**Dependence of the band gap of Sr2BiAsO6 (I4/m) on biaxial strain in the (001) plane**

We sought the biaxial strain in the (001) plane at which the band gap of Sr2BiAsO6 (I4/m) reaches 1.669 eV within 0.020 eV, using PBE calculations in CP2K. Calculations are available only at the following settings: -4.5, -3, -1.5 and 0 %.

The first run, at −4.5 %, gives 1.715 eV.

Since the initial calculation was performed at the extreme setting and already exceeded the target, the search could continue in one direction only. The setting −3 % was examined next and yielded 1.608 eV.

Between the neighbouring settings −4.5 % and −3 %, the computed values enclose the target of 1.669 eV, yet both lie outside the tolerance. The best available result is therefore that of −4.5 %, 1.715 eV. On linear interpolation, the target would be reached at approximately −3.9 %.